**Screening cadmium-doped crystals for a wanted substitution energy**

Goal: find, among 11 cadmium-doped crystals, a crystal whose substitution energy is 2.919 eV give or take 0.300 eV. Method: PBEsol, code: unnamed code, one crystal per run. The table below lists the distance to the site's neighbours of each candidate, taken from earlier calculations.

```
candidate,crystal structure,defect,mean distance to neighbours (Å)
Ti2InN,P6_3/mmc,"Cd-doped, cell of 32 atoms",3.01
Al3GaO6,R3,"Cd-doped, cell of 40 atoms",2.18
AlGa2InO6,Cm,"Cd-doped, cell of 30 atoms",2.11
Li2O,Pnma,"Cd-doped, cell of 48 atoms",2.35
Sc2AlInO6,R3,"Cd-doped, cell of 40 atoms",2.22
In2Pt,antifluorite,"Cd-doped, cell of 24 atoms",2.79
Mg3Sc,Cu3Au type,"Cd-doped, cell of 32 atoms",3.14
TiAu2,I4/mmm,"Cd-doped, cell of 27 atoms",2.83
AlGa2In3P6,C2,"Cd-doped, cell of 36 atoms",2.51
AlCu,C2/m,"Cd-doped, cell of 30 atoms",2.78
Sc2O3,C2/m,"Cd-doped, cell of 45 atoms",2.26
```

For cadmium-doped crystals, earlier results show a substitution energy that is mostly lower where the distance to the site's neighbours is larger. We let this guide which candidate to try.

The first candidate is Cd-doped TiAu2. Its substitution energy comes out as 0.979 eV.

Since we fell short, we look for a smaller distance to the site's neighbours. Cd-doped AlGa2In3P6, at 2.51 Å, gives 1.006 eV.

That is too low, so next we take a crystal with a smaller distance to the site's neighbours: Cd-doped Sc2AlInO6, whose distance to the site's neighbours is 2.22 Å. It gives 6.832 eV.

The linear estimate says a distance to the site's neighbours of about 2.41 Å. We pick Cd-doped Li2O, whose distance to the site's neighbours of 2.35 Å is the closest available, and obtain 4.616 eV.

End of search, four runs in total. To reach 2.919 eV, the crystal would need a distance to the site's neighbours between 2.35 Å and 2.51 Å, as both the results and the search rule indicate. None of the remaining untried candidates lies there. The closest value we obtained was 4.616 eV, for Cd-doped Li2O.